## Strain along [1-100] under uniaxial stress as a handle on the mean nearest-neighbour distance of YAl2Si2 (P-3m1)

Task: find the strain along [1-100] under uniaxial stress at which the mean nearest-neighbour distance of YAl2Si2 (P-3m1) reaches 2.5937 Å, within 0.0010 Å. Each trial is an r2SCAN calculation in VASP. You may choose from -1.2, 0, +1.2 and +2.4 %, and no other settings are possible.

The first run, at 0 %, gives 2.5896 Å.

So far the result is too low, and it is known that stretching a crystal usually moves its atoms apart. The search therefore continues with +2.4 % and obtains 2.5969 Å.

Next, a linear estimate from the last two runs gives about +1.3 %, so the run is made at +1.2 %. It gives 2.5935 Å.

That is close enough to 2.5937 Å to lie within the tolerance, so the search stops after three runs.